Candidates come from a set of 10 crystals of space group P4/nmm, and r2SCAN calculations in the unnamed code give the density of each in turn until one reaches 3.46 g/cm³, within 0.20 g/cm³. For all candidates, the mean atomic mass is available beforehand, as listed below.

```
candidate	mean atomic mass (u)
SiC	20.05
KScSe2	60.50
BaMgPF	52.90
BaMgAsF	63.89
ZrSnTe	112.51
Cd2P	85.26
LaRuAsO	82.73
Ta2C	124.64
BaHCl	57.93
CaHBr	40.33
```

For crystals of space group P4/nmm, earlier results indicate that the mean atomic mass and the density mostly rise together. The search therefore picks candidates by their mean atomic mass.

First, we calculate Cd2P and obtain 6.48 g/cm³.

Too high, so we turn to BaHCl, whose mean atomic mass of 57.93 u is lower. It gives 4.12 g/cm³.

Joining the last two results by a straight line gives a mean atomic mass of roughly 50.29 u. We take BaMgPF (52.90 u), the nearest candidate left, and obtain 3.96 g/cm³.

The result lies above the target. We move to a lower mean atomic mass and take CaHBr (40.33 u), which yields 3.32 g/cm³.

This crystal is the one the search looks for, so the search ends here.